We searched for the share of N replaced by C that brings the gap between filled and empty levels of NaLiSi2Ge2N6 (Cm) to 0.528 eV within 0.100 eV, calculating each setting with PBE+D3 in SIESTA. Before the calculations, the structures were relaxed with a different method, PBE. The available runs are restricted to 0, 5.56, 8.33 and 16.67 %, and intermediate settings were not computed.

The first run, at 0 %, gives 3.421 eV. With the first run at an extreme setting giving too high a value, there was only one way to go, and 8.33 % was run next, giving 0.865 eV.

That step went the right way but not far enough, so we moved further to 16.67 %, which gives 0.587 eV. The target, 0.528 eV, is thus reached within the tolerance after three runs, and the search ends.